### Searching crystals of 5 elements for a crystal with a wanted formation energy

This search covers 11 crystals of 5 elements and targets a formation energy of -0.469 eV/atom within 0.080 eV/atom. The formation energy is calculated for each candidate in turn, with PBE in VASP 6.6.1.

Earlier calculations provide the following mean nearest-neighbour distances for the candidates.

```
candidate       structure  mean nearest-neighbour distance (Å)
Na4Ta2NbBiO12      I4/mmm                                2.139
ZrHfCo4Si2Ge2        Amm2                                2.380
Ba2SrCdFe2O6         C2/m                                2.158
ZnCdGeSnO6             R3                                1.985
Cs2NaLiSiO4            P1                                2.067
YMn6Si2Ge2Sn2      P6/mmm                                2.599
Zn2Hg2TeSeS2           Pm                                2.469
MgZn2Cd3Hg2Te8         C2                                2.752
NaZrTiBiO6             Cm                                1.983
ZnCdHg2SeS3          Pmm2                                2.495
ZrHfTiGeO8             P2                                1.946
```

Earlier results for crystals of 5 elements show that those with a larger mean nearest-neighbour distance mostly have a higher formation energy, which guides our choice among them.

We start with Cs2NaLiSiO4, which gives -2.079 eV/atom. The value is too low, and ZnCdHg2SeS3, having a larger mean nearest-neighbour distance of 2.495 Å, is therefore examined. It gives -0.404 eV/atom. The calculation for ZnCdHg2SeS3 gives -0.404 eV/atom and meets the target, so the search ends after two runs.